Finding the biaxial strain in the (0001) plane that gives Mg2ZnO3 (P-3m1) the wanted density

For Mg2ZnO3 (P-3m1), we search for the biaxial strain in the (0001) plane that gives a density of 4.66 g/cm³ within 0.02 g/cm³, calculating each setting with PBEsol in the unnamed code. Keep in mind that calculations are available only at -2.4, -1.2, 0, +1.2 and +2.4 %, so the answer has to be one of these settings.

The first run, at -2.4 %, gives 4.91 g/cm³. So far the result is too high. Recall that stretching a crystal usually lowers its density. Following that, we try -1.2 % next and obtain 4.82 g/cm³.

From the last two runs, a linear estimate gives roughly +0.9 %. The closest available choice is +1.2 %, where we find 4.65 g/cm³. That is within the tolerance, which ends the search after three runs.